Among 13 crystals that contain tungsten, I searched for one whose formation energy is 0.3032 eV/atom to within 0.0300 eV/atom. Each candidate was calculated separately with SevenNet-l3i5 in SevenNet 0.13.0. The table below gives the mean nearest-neighbour distance of each candidate, taken from earlier calculations.

```
candidate  structure  mean nearest-neighbour distance (Å)
Pd3Rh5W         Imm2                                2.704
ZrHfW2Si2      P-62m                                2.615
AgIrW2          Pmm2                                2.764
TaWMoP3        P-6m2                                2.467
TaWMo           Fmm2                                2.732
W2MoC3            Cm                                2.197
Ti5WC6          C2/m                                2.159
TiCo6W         P-6m2                                2.494
ZrAl6W        P4/mmm                                2.737
ZrW3C4          R-3m                                2.207
W3Mo2           R-3m                                2.749
IrW             Pmma                                2.745
CuIrW2          Pmm2                                2.730
```

Among crystals that contain tungsten, earlier results indicate that a larger mean nearest-neighbour distance usually comes with a higher formation energy. This tells me which candidate to try. My first calculation was for W2MoC3. It gave -0.2071 eV/atom. Since the value falls short of the target, I took ZrHfW2Si2, whose mean nearest-neighbour distance is larger at 2.615 Å. The result was -0.6313 eV/atom. Against the rule of thumb, ZrHfW2Si2 moved away from the target. Since the mean nearest-neighbour distance does not decide everything, I carried on. To bring the value up, I picked W3Mo2, with a larger mean nearest-neighbour distance (2.749 Å), and got -0.0241 eV/atom. To bring the value up, I picked AgIrW2, with a larger mean nearest-neighbour distance (2.764 Å), and got 0.2954 eV/atom. This is the crystal the search was meant to find, and no further candidates need checking.